I want the strain along [010] under uniaxial stress at which the uniaxial stress of HfTi2VO8 (P2) reaches 1.611 GPa, within 0.300 GPa. I calculate it with LDA in GPAW. My choice is limited to -2, -1, +1 and +2 %.

The first run, at -2 %, gives -3.089 GPa.

So far the result is too low. I know that more stretching needs more tensile stress. That points to +1 %, and there I got 1.592 GPa. This is close enough to 1.611 GPa. The search ends after two runs.